Which of 12 crystals that contain scandium has a minimum direct gap of 1.189 eV, within 0.100 eV? The minimum direct gap is calculated with PBE in GPAW, one candidate at a time.

Previously calculated values of mean nearest-neighbour distance are as follows.

```
candidate           mean nearest-neighbour distance (Å)
ScNbSi2O8 (I-4m2)                                1.7197
ScZr2TaO8 (I-4)                                  2.0141
ScZn2CuSe4 (I-42m)                               2.4814
MgSc2S4 (spinel)                                 2.4988
ScN (P6_3/mmc)                                   2.1492
ScBO3 (R-3c)                                     1.5382
ScAl3O6 (P-3m1)                                  1.9128
ScGaO3 (P6_3/mmc)                                2.0033
ScInN2 (R3m)                                     2.1212
Sc3CuTe2S3 (P-62m)                               2.4241
ScAlAs2 (R3m)                                    2.5272
ScAlO3 (R3m)                                     1.8794
```

As a guide, earlier data on crystals that contain scandium show that the minimum direct gap is mostly smaller for those whose mean nearest-neighbour distance is larger.

For ScBO3, the first candidate, the minimum direct gap comes out as 4.181 eV. The value lies above the target, so Sc3CuTe2S3, whose mean nearest-neighbour distance is larger at 2.4241 Å, is calculated next. It gives 1.242 eV. The search ends here, since this crystal meets the target within the tolerance.